**Candidates from boron-doped crystals for a given maximum gap near the Fermi level**

Goal: among 10 boron-doped crystals, find one with a maximum gap near the Fermi level of 1.51 eV (tolerance 0.10 eV). Each candidate is calculated separately in the unnamed code at the r2SCAN+rVV10 level. Each candidate already has a calculated distance to the site's neighbours. These are:

| candidate | crystal structure | defect | mean distance to neighbours (Å) |
|---|---|---|---|
| In2Ge2O7 | Fd-3m | B-doped, cell of 44 atoms | 2.104 |
| GaP | wurtzite | B-doped, cell of 36 atoms | 2.062 |
| Si2Ge | P3m1 | B-doped, cell of 54 atoms | 2.087 |
| Si2Ge3Sn | Cm | B-doped, cell of 36 atoms | 2.174 |
| InGaZnO4 | R3m | B-doped, cell of 28 atoms | 1.526 |
| Y2CN2O2 | P6_3/mmc | B-doped, cell of 42 atoms | 1.329 |
| BaO2 | I4/mmm | B-doped, cell of 24 atoms | 1.293 |
| Y2Si2O7 | C2/m | B-doped, cell of 33 atoms | 1.486 |
| GaSb | zinc blende | B-doped, cell of 32 atoms | 2.345 |
| ZnS | wurtzite | B-doped, cell of 36 atoms | 2.000 |

Choice of candidate uses a trend from earlier results: among boron-doped crystals, those with a larger distance to the site's neighbours mostly have a smaller maximum gap near the Fermi level. For B-doped GaSb, taken first, the maximum gap near the Fermi level is 0.54 eV. The result is below target. Next comes B-doped GaP, whose distance to the site's neighbours is smaller at 2.062 Å, and it gives 1.55 eV. Match found. The search ends with this crystal.